## Screening crystals that contain vanadium for a given formation energy

We searched 9 crystals that contain vanadium for one with a formation energy of -0.2069 eV/atom, to within 0.0300 eV/atom. Candidates were calculated one after the other with MACE-MPA-0 in MACE 0.3.16. For each candidate, the volume per atom is already known from earlier calculations, as listed below.

```
candidate  structure  volume per atom (Å³)
VGaC2         P6_3mc                  12.1
VN             P-62m                   9.3
Hf2VN3        I4/mmm                  11.0
Ti2VC3        I4/mmm                   9.8
VSe        NiAs type                  17.9
V3Ni8Mo         C2/m                  11.7
TaNb2VC4         R3m                  10.8
V4CN3           Cmmm                   8.7
Zr2V3Mn         R-3m                  16.0
```

For crystals that contain vanadium, earlier results indicate that the formation energy is mostly higher where the volume per atom is larger. The choice of candidates follows this trend.

1. Starting with VGaC2, we obtain a formation energy of 0.2923 eV/atom.
2. Too high a value calls for a smaller volume per atom. The next candidate is VN, at 9.3 Å³, and it gives -0.8740 eV/atom.
3. This is below the target, so we turned to V3Ni8Mo, whose volume per atom of 11.7 Å³ is larger. Its result is -0.1915 eV/atom.

This crystal is the one we were looking for, and the search ends here.